# Films with (11-20) faces: locating a target electron affinity

Exercise: which of 12 films with (11-20) faces has an electron affinity of 3.66 eV, within 0.03 eV? The electron affinity is calculated one candidate at a time with PBE+D3(BJ) in GPAW. Before the calculations, each structure was relaxed using PBE. Values of band gap for the candidates, known from earlier calculations, are given in the table.

| candidate | crystal structure | film | band gap (eV) |
|---|---|---|---|
| Ge3Sn(11-20) | R3m | 8.5 Å, H-capped | 0.73 |
| Al2PN(11-20) | P3m1 | 7.0 Å | 1.53 |
| ZnSiN2(11-20) | R-3m | 8.5 Å | 1.27 |
| CdSiAs2(11-20) | – | 8 Å, As at the surface | 0.35 |
| Al2Ga2BiSb2As(11-20) | – | 9 Å, As at the surface | 0.70 |
| Ga2AsP(11-20) | R3m | 4.0 Å | 1.80 |
| MgCd2Te3(11-20) | P3m1 | 7.0 Å | 1.80 |
| In3As2P(11-20) | P3m1 | 6.5 Å | 0.64 |
| CaCd2As2(11-20) | P-3m1 | 8.9 Å | 0.39 |
| Li4CdP2(11-20) | R-3m | 6.6 Å | 0.92 |
| ZnCdTe2(11-20) | P3m1 | 9.0 Å | 1.71 |
| Ga2InSb2P(11-20) | P3m1 | 4.3 Å | 1.40 |

Earlier results for films with (11-20) faces show that those with a larger band gap mostly have a smaller electron affinity. This guides the choice of the next candidate. The first candidate is CaCd2As2(11-20). Its electron affinity comes out as 3.87 eV. The result exceeds the target. We therefore choose Ge3Sn(11-20), whose band gap is larger (0.73 eV), and obtain 3.66 eV. The search therefore ends with this crystal.